Among 9 crystals of space group Imm2 that contain oxygen, we look for a formation energy of -1.993 eV/atom within 0.050 eV/atom, calculating one candidate after another with PBEsol in Quantum ESPRESSO 7.5. Below is the volume per atom of each candidate, as obtained in earlier calculations.

```
candidate     volume per atom (Å³)
Mg2Zn2SiSnO8                10.555
Sr2Ca2As2O                  24.478
Sr2Ca2Sb2O                  27.457
Sr2Ca2Bi2O                  28.548
CaHfAl2O6                    9.910
Al2W2S5O3                   14.904
HfTi2WO8                    11.124
Mg3Zn4O7                    11.823
TaNbCr2O8                   10.713
```

Among crystals of space group Imm2 that contain oxygen, a larger volume per atom has mostly gone with a higher formation energy in earlier results, and the search uses this as a guide.

The first candidate is HfTi2WO8, and its formation energy comes out as -2.895 eV/atom. To raise the value, the next candidate has a larger volume per atom. This is Sr2Ca2As2O at 24.478 Å³, giving -1.686 eV/atom. The result exceeds the target. We move to a smaller volume per atom and take Al2W2S5O3 (14.904 Å³), which yields -1.264 eV/atom. Al2W2S5O3 did not follow the expected trend: its result lies further from the target. Other factors besides the volume per atom matter, and the search continues. To bring the value down, the next candidate has a smaller volume per atom. This is Mg3Zn4O7 at 11.823 Å³, giving -1.977 eV/atom. This crystal falls within the tolerance and is therefore the match. The search took four runs.